**A search among crystals that contain selenium for a prescribed density**

Which of 17 crystals that contain selenium has a density of 4.7 g/cm³, within 0.2 g/cm³? The candidates are calculated one by one with MACE-MPA-0 in MACE. The following table gives the mean atomic mass of every candidate, which is known in advance.

| candidate | structure | mean atomic mass (u) |
|---|---|---|
| Cs2Se3 | Cmc2_1 | 100.5 |
| Zn2TeSe | P3m1 | 84.3 |
| CuGeAsSe | R3m | 72.5 |
| GeSnSe4 | P2_1/c | 84.5 |
| GaCuHg2Se3S | Cc | 100.4 |
| Tl3AsSe3 | R3m | 132.1 |
| Mg3Zn3TeSe3S2 | Pm | 58.1 |
| ZnCdSeS | P-4m2 | 72.2 |
| Mg3SeS2 | Immm | 36.0 |
| LuTlSeS | R3m | 122.6 |
| Ag3SeS2 | P4/mmm | 77.8 |
| Sc3CuTeSeS3 | P-6 | 55.7 |
| Be2Cd4Se3S3 | P3m1 | 66.7 |
| ZrTiSe4 | Pmmn | 75.8 |
| Ta2Se5 | Pmm2 | 108.1 |
| SnPb2Te2Se | P-3m1 | 144.5 |
| Ge4PbTe2Se3 | I4mm | 99.0 |

For crystals that contain selenium, earlier results indicate that the density is mostly higher where the mean atomic mass is higher. The choice of the next candidate follows this. The search begins with LuTlSeS, which gives 7.5 g/cm³. With the value too high, Be2Cd4Se3S3 is chosen next for its lower mean atomic mass of 66.7 u. Its result is 4.7 g/cm³. This identifies the crystal sought, after two runs.